Among 8 films with (110) faces, we look for one whose electron affinity is 4.4 eV, to within 0.1 eV. Each candidate is calculated in turn with PBE, using GPAW 26.7.0.

The following table gives, for each candidate, the band gap obtained in earlier calculations.

```
candidate,crystal structure,film,band gap (eV)
Sn2TeS3(110),Imm2,10.9 Å,0.168
HfSnS4(110),Imma,5.2 Å,1.139
NaAlAsI(110),Fmmm,5.9 Å,0.707
ScAlN2(110),P4/mmm,6.5 Å,1.200
NaBr(110),rock salt,10.6 Å,3.570
BaS(110),rock salt,9.1 Å,2.192
Li3As(110),Fm-3m,19.5 Å,1.177
K6BrCl5(110),P2/m,3.9 Å,3.721
```

For films with (110) faces, previous results indicate that the band gap and the electron affinity tend to move in opposite directions, those with a larger band gap mostly having a smaller electron affinity. We use this to pick candidates.

1. We begin with Li3As(110) and obtain 2.7 eV.
2. Since the value is too low, the next candidate is Sn2TeS3(110), with a smaller band gap of 0.168 eV. Its result is 5.4 eV.
3. Joining the last two results by a straight line, we expect the target at a band gap of about 0.542 eV. Among those left, NaAlAsI(110) (0.707 eV) is nearest and gives 3.7 eV.

The search therefore finishes without finding the crystal it was meant to find. From the values obtained and the rule behind the choice of candidates, one expects that crystal to have a band gap in the range from 0.168 eV to 0.707 eV. The candidates still untried all lie outside this range. The closest value seen so far is 3.7 eV, obtained for NaAlAsI(110).